## Identifying a crystal of specified band gap among crystals of three elements

Among 11 crystals of three elements, one with a band gap within 0.05 eV of 0.59 eV is sought. Calculations are performed with r2SCAN in VASP 6.6.1 for a single candidate at a time.

Earlier calculations provide the formation energy for every candidate, as given in the following table.

```
candidate          formation energy (eV/atom)
Pb2SbCl (P3m1)                        -0.4926
Cd3GeS4 (R3m)                         -0.5903
ThSbSe (P4/nmm)                       -1.4578
GaAgO2 (P6_3/mmc)                     -1.4509
ZrHfSe4 (P-4m2)                       -1.2463
TaNb2P3 (C2/m)                        -0.6574
HfSiO4 (P2)                           -3.2791
TiNiSi4 (Amm2)                        -0.1386
Sc4C3N (Pm-3m)                        -0.7648
ThSeO (P4/nmm)                        -3.2612
Cd3HgS4 (P3m1)                        -0.6454
```

Earlier results for crystals of three elements show that those with a higher formation energy mostly have a smaller band gap. This guides the choice of candidates.

Sc4C3N is calculated first. Its band gap is 0.00 eV. The value is below the target. A lower formation energy is therefore sought, and ZrHfSe4 (-1.2463 eV/atom) is calculated next, giving 0.63 eV. Accordingly, this is the crystal sought, and the search is concluded.